**Tuning the electronic permittivity of SrSb2O6 (P-31m) by biaxial strain in the (0001) plane**

For SrSb2O6 (P-31m), the electronic permittivity depends on the biaxial strain in the (0001) plane. Using PBE in VASP, we search for the biaxial strain in the (0001) plane that gives 3.528, within 0.010. Consider only -1.5, 0, +1.5 and +3 %, since runs at any other setting are not possible here.

A first calculation at 0 % gives 3.459. The first value lies below the target. A second run at −1.5 % is needed to find the direction, and it yields 3.404.

A straight line through the last two runs reaches the target at about +1.9 %. The nearest available setting is +1.5 %, which gives 3.530. This meets the target of 3.528 within the tolerance. The search ends after three runs.